Our task is to find a crystal. It should have a Young's modulus of 458.81 GPa, within 20.00 GPa. The candidates are 12 crystals that contain carbon, and we calculate them one by one with MACE-MPA-0 in MACE.

Earlier calculations give the formation energy of each candidate. The table below lists these values.

| candidate | formation energy (eV/atom) |
|---|---|
| ZrTiCN (P4/mmm) | -1.31 |
| Ge5Pb2C (P3m1) | 0.54 |
| RuMoCN (P-6m2) | 0.21 |
| TiTaNbC3 (I4mm) | -0.73 |
| Si2GeSnC (Cm) | 0.30 |
| Hf2Nb2MoC5 (R-3m) | -0.60 |
| Hf3Ta5C8 (R-3m) | -0.84 |
| YFeBC (P4mm) | -0.23 |
| TaMoC2 (P-3m1) | -0.19 |
| HfTaNb2C4 (C2/m) | -0.72 |
| TiVC (P3m1) | -0.56 |
| Ta6MnCoC8 (C2/m) | -0.27 |

For crystals that contain carbon, a higher formation energy mostly goes with a lower Young's modulus. Earlier results show this. It helps us pick the next candidate.

The first candidate is HfTaNb2C4. Its Young's modulus comes out as 498.80 GPa. This result is too high. So we pick a crystal with a higher formation energy. We choose Hf2Nb2MoC5, whose formation energy is -0.60 eV/atom. It gives 440.94 GPa. That is a match. The crystal meets the target of 458.81 GPa, and the search ends after two runs.